For TiSiO4 (P2) I look for the strain along [001] under uniaxial stress that brings the transverse strain to 0.150 % within 0.020 %. The runs are PBEsol calculations done in VASP. Only the settings -3, -1.5, +1.5 and +3 % are open to calculation.

A first calculation at +1.5 % yields -0.124 %. So far the result is too low. It is known that a crystal that is stretched in one direction usually shrinks across it. This points me to -3 %, and that run gives 0.156 %. This meets the target of 0.150 % within the tolerance, so no further run is needed.